Out of 16 crystals of space group P2/m, which one has a Debye temperature of 401.2 K, within 30.0 K? We calculate Debye temperature one candidate at a time with PBE in the unnamed plane-wave code.

Earlier calculations give us the volume per atom for each candidate, listed here:

```
candidate  volume per atom (Å³)
Ti3GeO8                  10.441
Pb4TeSeS2                29.830
SiGe3O8                   9.307
Si3SnO8                   9.088
Ca3Mg3N4                 16.162
TaVW2                    15.939
Mg3ZnO4                   9.759
Si3GeO8                   8.454
TiVW2                    15.499
Al2CuAg                  15.395
TiSi3O8                   8.681
Ge4Te2SeS                24.196
SiGeSn2O8                10.666
Sr3Mg3N4                 18.655
Hf3GeO8                  12.088
Zr3GeO8                  12.262
```

Here's a helpful pattern: among crystals of space group P2/m, the volume per atom and the Debye temperature tend to move in opposite directions. A larger volume per atom mostly means a lower Debye temperature.

We start with Si3SnO8, and its Debye temperature comes out at 869.4 K. Since the result is above the target, we pick Sr3Mg3N4 with its larger volume per atom of 18.655 Å³. That gives 380.7 K. This one meets the target of 401.2 K within the tolerance, which makes it the crystal we were after.